This exercise finds the shear strain between [11-20] and [0001] giving Y2O3 (P-3m1) a mean nearest-neighbour distance of 2.2271 Å, within 0.0007 Å. All runs are LDA calculations in CP2K. The choice of settings is limited to 0, +1.5, +3 and +4.5 %.

We start at 0 % and obtain 2.2367 Å. The first result, taken at an end of the range, was too high. This leaves only one direction open. Running with +1.5 % gives 2.2320 Å. A straight line through the last two points hits the target at about +3.1 %. At +3 %, the closest available, we obtain 2.2275 Å. The result lies within the tolerance, and the target of 2.2271 Å is met after three runs.